# Minimum optical phonon frequency of ZrO2 (fluorite) as a function of pressure

The aim is the pressure giving ZrO2 (fluorite) a minimum optical phonon frequency of 283.26 cm⁻¹, within 3.00 cm⁻¹, found by PBE calculations in ABINIT 10.8.3. Results are available solely for 0, 4, 8, 12 and 16 GPa.

Initially, at 0 GPa, the value is 216.55 cm⁻¹.

The next run uses 4 GPa and gives 235.28 cm⁻¹. It lies on the only remaining side, because the first run, at an extreme setting, was too low.

A straight line through the last two runs reaches the target at about 14.2 GPa, and the nearest available setting, 16 GPa, gives 282.67 cm⁻¹.

As this lies within the tolerance, no further runs are needed. The search took three runs.